# Exercise: a search through crystals that contain gallium for a chosen effective electron mass

Here we search for an effective electron mass of 0.33 mₑ, within 0.01 mₑ, among 8 crystals that contain gallium. Candidates are calculated one at a time with LDA in SIESTA. The crystal structures had been relaxed with PBEsol before these calculations.

From earlier calculations we already know the minimum direct gap of every candidate. Here they are:

```
candidate  structure  minimum direct gap (eV)
Ga2CdSe4         I-4                     1.34
Al4GaSb5         R3m                     0.60
Al3Ga4As7        R3m                     0.77
GaAlN2            Cm                     3.09
Al5GaN6         P31m                     3.97
Al3Ga4P7         R3m                     1.74
YScGaN3         Imm2                     1.50
MgGaInO4        Imma                     2.17
```

Earlier results tell us something useful here: among crystals that contain gallium, the effective electron mass is mostly larger when the minimum direct gap is larger. The choice of candidates follows this trend. For Al3Ga4P7, our first candidate, the calculation gives 0.37 mₑ. Since we are above the target, we move to a smaller minimum direct gap and try YScGaN3, with a minimum direct gap of 1.50 eV. This gives 0.34 mₑ. This is within the tolerance, so this crystal is the one we were looking for.